### Tuning the lattice parameter c of TaNbN2 (Cm) by varying the pressure

Runs with r2SCAN in VASP are to find the pressure at which the lattice parameter c of TaNbN2 (Cm) is 5.4352 Å, within 0.0060 Å. Only 0, 3, 6 and 12 GPa are available as settings.

Run 1, at 6 GPa, gives 5.4050 Å. The result so far is too low, and pressure usually shortens the lattice parameters. 0 GPa is therefore next and gives 5.4634 Å. A straight line through the last two results points to about 2.9 GPa. 3 GPa is the nearest setting and gives 5.4334 Å. The target of 5.4352 Å is met within tolerance, so the search stops here.